## Finding the share of Cd replaced by Mg that gives ZnCdSe2 (P3m1) a chosen density

This search asks which share of Cd replaced by Mg gives ZnCdSe2 (P3m1) a density of 5.2 g/cm³, with a tolerance of 0.1 g/cm³. The answer comes from a series of calculations with PBE in VASP. Only 0, 25, 50, 75 and 100 % are available as settings for the runs, and any answer must be chosen from among them.

We begin with a first run at 50 %, which gives 4.7 g/cm³. The value falls short of the target, but we need a second point to see the trend. At 75 % we obtain 4.4 g/cm³. A straight line through the last two runs reaches the target at about 8 %. The nearest setting available is 0 %, and it gives 5.2 g/cm³. The result lies within the tolerance, which means the search is finished. Reaching 5.2 g/cm³ took three runs.